Data for crystals with the cubic perovskite structure that contain oxygen: locating a given maximum atomic spin moment

Among 12 crystals with the cubic perovskite structure that contain oxygen, one with a maximum atomic spin moment of 1.7 μB is wanted, to within 0.1 μB. The maximum atomic spin moment is obtained for each candidate in turn with r2SCAN, using the unnamed plane-wave code. Earlier calculations provide the volume per atom of every candidate, as listed in the following table.

```
candidate  volume per atom (Å³)
BaMnO3                     12.0
BaVO3                      12.2
RuBiO3                     12.3
RuPbO3                     12.4
SrVO3                      11.3
SrFeO3                     11.2
TiBiO3                     12.2
SrCrO3                     11.1
PaBaO3                     18.1
VAlO3                       9.3
BiFeO3                     11.6
MnHgO3                     10.6
```

Previous work on crystals with the cubic perovskite structure that contain oxygen shows that a larger volume per atom usually goes with a smaller maximum atomic spin moment. Within crystals with the cubic perovskite structure that contain oxygen, this serves as a guide when choosing which candidate to calculate.

Beginning with VAlO3, the result is 2.1 μB.

The result is above the target, which points to a crystal with a larger volume per atom. MnHgO3, whose volume per atom is 10.6 Å³, gives 2.4 μB.

This goes against the rule of thumb: MnHgO3 lies further from the target, showing that volume per atom is not the whole story. The search goes on. Since the result exceeds the target, BaVO3 is chosen next for its larger volume per atom of 12.2 Å³. Its value is 0.9 μB.

A linear estimate from the last two results places the target at a volume per atom of about 11.3 Å³. The nearest remaining candidate is SrVO3, at 11.3 Å³, which yields 0.9 μB.

Too low, so the search moves to a smaller volume per atom. SrCrO3, at 11.1 Å³, yields 1.6 μB.

The crystal sought has therefore been found, after five runs.